We search 12 crystals that contain germanium for a band gap of 4.18 eV within 0.20 eV. The band gap of each candidate is calculated separately with revPBE in VASP. All crystal structures had previously been relaxed using PBEsol.

For all candidates, the mean atomic mass is known in advance, as listed below.

```
candidate         mean atomic mass (u)
Si3GeO8 (P2)                      23.7
Si4GeC3 (Cm)                      27.6
Ge2SiN4 (P2_1/m)                  32.8
Si8GeSnC10 (Pm)                   26.8
SiGe (Iba2)                       50.4
Si2GeC (R3m)                      35.2
ScInSiGeO7 (P1)                   33.9
Zr3GeO8 (P-43m)                   39.5
CoPtSiGe (P2_1)                   88.7
HfTiSi2Ge2 (C2)                   71.3
Ti3GeO8 (P2)                      28.7
SiGe3 (R3m)                       61.5
```

Earlier results are available for crystals that contain germanium. They show that the band gap mostly falls as the mean atomic mass rises, so a higher mean atomic mass points to a smaller band gap. This guides the selection.

1. The first calculation, for SiGe, gives 0.00 eV.
2. Too low a result calls for a lower mean atomic mass. The candidate Si3GeO8, at 23.7 u, gives 4.36 eV.

This value is within the tolerance. The search ends with this crystal, after two runs.